**Which of the crystals that contain indium has the wanted Fermi velocity**

The task is to find, among 11 crystals that contain indium, a crystal whose Fermi velocity is 13.2 ×10⁵ m/s to within 0.3 ×10⁵ m/s. The Fermi velocity is computed with LAK in VASP 6.6.1, one crystal after another. From earlier calculations we have the following values of volume per atom for the candidates.

```
candidate             volume per atom (Å³)
In2Ir (P4/mmm)                        21.6
TiInNi2 (Heusler)                     14.7
InAuSb2 (P3m1)                        34.2
Cr2In (I4/mmm)                        15.0
InPd (CsCl type)                      18.8
InPt3 (Cu3Au type)                    17.0
MgIn (P4/mmm)                         23.5
InBiN2 (P4/mmm)                       15.4
In2Pt (antifluorite)                  23.1
InAsN2 (P-4m2)                        15.2
InC (wurtzite)                        17.7
```

For crystals that contain indium, earlier results suggest a simple rule: a larger volume per atom usually means a higher Fermi velocity. We let this rule steer the search. Our first candidate, Cr2In, gives 3.5 ×10⁵ m/s. As the value falls short of the target, the next candidate is chosen with a larger volume per atom. This is MgIn (23.5 Å³), which yields 13.4 ×10⁵ m/s. This is the crystal that meets the target of 13.2 ×10⁵ m/s, so the search is complete.